Among 13 films with (010) faces, the search looks for one with a minimum direct gap of 1.048 eV (within 0.080 eV). Each candidate is calculated separately with PBEsol in the unnamed code.

The table below lists the mean nearest-neighbour distance of each candidate, taken from earlier calculations.

| candidate | crystal structure | film | mean nearest-neighbour distance (Å) |
|---|---|---|---|
| ScGe2SbTe5(010) | Cm | 11.9 Å | 2.778 |
| Ta2O5(010) | Cmmm | 6.5 Å | 1.923 |
| Na2HfZnO4(010) | C2/m | 7.8 Å | 2.072 |
| Cd4Se3S(010) | Cm | 6.4 Å | 2.539 |
| AlInP2(010) | Pmc2_1 | 13.8 Å | 2.410 |
| SrSnS2(010) | P2_1/c | 11.7 Å | 2.686 |
| TlAgSe(010) | Pnma | 9.2 Å | 2.725 |
| PdSeS(010) | Pca2_1 | 5.9 Å | 2.267 |
| SiGeO4(010) | Cmmm | 12.3 Å | 1.796 |
| Sn2S3(010) | Pnma | 7.6 Å | 2.447 |
| Pt2TeSe2S(010) | Cm | 3.8 Å | 2.323 |
| SbPO4(010) | P2_1/m | 18.2 Å | 1.649 |
| Y2ScInN4(010) | C2/m | 6.7 Å | 2.136 |

Among films with (010) faces, earlier results suggest that the minimum direct gap mostly falls as the mean nearest-neighbour distance rises. The search uses this to choose the next candidate.

The search begins with Ta2O5(010), which gives 2.961 eV. The last result is too high, so a crystal with a larger mean nearest-neighbour distance is next: SrSnS2(010), whose mean nearest-neighbour distance is 2.686 Å. It gives 1.455 eV. To bring the result down, the search picks a crystal with a larger mean nearest-neighbour distance: ScGe2SbTe5(010) (2.778 Å). It gives 0.848 eV. By a linear estimate from the last two results, the target corresponds to a mean nearest-neighbour distance near 2.748 Å. The closest remaining candidate is TlAgSe(010) (2.725 Å), which yields 1.113 eV. This crystal fits the search, and no further candidates are needed.